# Finding the strain along [110] under uniaxial stress at which Mn2Fe3Ni4Pd (P4mm) reaches a given mean nearest-neighbour distance

The task is to determine the strain along [110] under uniaxial stress that brings the mean nearest-neighbour distance of Mn2Fe3Ni4Pd (P4mm) to 2.5244 Å, allowing a deviation of 0.0006 Å. Each run is a PBE calculation in VASP. Consider only 0, +0.5, +1 and +1.5 %, since runs at any other setting are not possible here.

The run at +0.5 % returns 2.5295 Å. The value is above the target, and a single point gives no direction. We therefore try 0 %, which gives 2.5329 Å. The previous change went the wrong way. Going to the other side, at +1.5 %, gives 2.5231 Å. We next take +1 %, between +0.5 % and +1.5 %, whose results enclose the target. It gives 2.5263 Å. No available setting meets the tolerance. The target 2.5244 Å falls between the results for +1 % and +1.5 %, which are adjacent settings. The closest result is 2.5231 Å, at +1.5 %. A straight line between the two results gives about +1.30 % for the target.